### Finding a target density within crystals that contain strontium

The question is which of 13 crystals that contain strontium reaches a density of 5.21 g/cm³, within 0.10 g/cm³. I compute the candidates one by one with LDA in Quantum ESPRESSO. I already have the mean atomic mass for every candidate, as listed here.

| candidate | structure | mean atomic mass (u) |
|---|---|---|
| Sr2HfTiO6 | P4/m | 49.8 |
| SrLi2GeS4 | I-42m | 37.8 |
| SrCaTi2O6 | P4/mmm | 31.9 |
| BaSrO2 | R-3m | 64.2 |
| SrCdO2 | P4/mmm | 58.0 |
| Sr2ZrTiO6 | P4/mmm | 41.0 |
| Sr2HfTiO6 | P4mm | 49.8 |
| Sr2NbMoO6 | P4/mmm | 46.0 |
| SrCaZr2O6 | Imm2 | 40.6 |
| Sr2IN | R-3m | 79.0 |
| SrAl2H2 | P-3m1 | 28.7 |
| SrZrSO2 | P4/mmm | 48.6 |
| Sr2RuSnO6 | I4/m | 49.1 |

In earlier results for crystals that contain strontium, the density mostly rises with the mean atomic mass, so a higher mean atomic mass points to a higher density. I picked candidates on that basis. The first candidate is SrCdO2, with a density of 6.48 g/cm³. To bring the value down, I pick Sr2NbMoO6, with a lower mean atomic mass (46.0 u), and get 6.18 g/cm³. Too high, so next comes SrLi2GeS4 with a lower mean atomic mass of 37.8 u, giving 3.20 g/cm³. From a straight line through the last two points, the target should lie at a mean atomic mass of about 43.3 u. Among the remaining crystals, Sr2ZrTiO6 at 41.0 u is closest. It gives 5.40 g/cm³. A linear estimate gives a mean atomic mass of about 40.7 u. The nearest remaining candidate is SrCaZr2O6 with 40.6 u, and its result is 5.20 g/cm³. This crystal meets the target of 5.21 g/cm³, which ends the search.